Here we look for a pressure that brings the density of PbTe (rock salt) to 12.67 g/cm³. The tolerance is 0.40 g/cm³. The runs use PBE in the unnamed plane-wave code. The calculations can be done at -2, -1, 0, 3, 7, 15, 50, 75 and 100 GPa. No other settings are available.

At 7 GPa, the first run gives 8.97 g/cm³.

With the value too low, we look to what we know: pressure raises the density. This points to 100 GPa, which gives 14.77 g/cm³.

From the last two runs, a linear estimate puts the target at about 66.3 GPa. We take 75 GPa, the closest available. It gives 13.72 g/cm³.

Using a straight line through the last two runs, we expect the target near 50.0 GPa. The closest setting is 50 GPa, and it gives 12.46 g/cm³.

Good, that is within the tolerance. No more runs are needed.